# Matching a required maximum zone-centre phonon frequency without LO shift within a set of crystals of space group P3m1

The aim is to identify, among 8 crystals of space group P3m1, a crystal whose maximum zone-centre phonon frequency without LO shift is 619.5 cm⁻¹ to within 20.0 cm⁻¹. Candidates are calculated one after another with SevenNet-0 using SevenNet. The bulk modulus of each candidate is known from earlier calculations and is listed below.

```
candidate,bulk modulus (GPa)
NiCu2Pt,172.66
In3SbAsN,50.86
Co3Pt4Sn4,142.03
Nb2WCN2,268.19
Zn2TeSe,45.92
ScAlInN3,176.80
In3TlP4,53.94
AlCo3Cu4,154.72
```

In earlier results for crystals of space group P3m1, the maximum zone-centre phonon frequency without LO shift was mostly higher when the bulk modulus was higher. This tendency is used to select among the candidates. The first candidate is In3SbAsN, with a maximum zone-centre phonon frequency without LO shift of 440.4 cm⁻¹. Since the result is below target, Co3Pt4Sn4 is chosen for its higher bulk modulus of 142.03 GPa. It gives 192.6 cm⁻¹. Contrary to the tendency assumed, Co3Pt4Sn4 gives a result further from the target. Other factors besides the bulk modulus evidently play a part. Since the result is below target, ScAlInN3 is chosen for its higher bulk modulus of 176.80 GPa. It gives 605.8 cm⁻¹. As the result falls within the tolerance, this crystal is the one the search was for.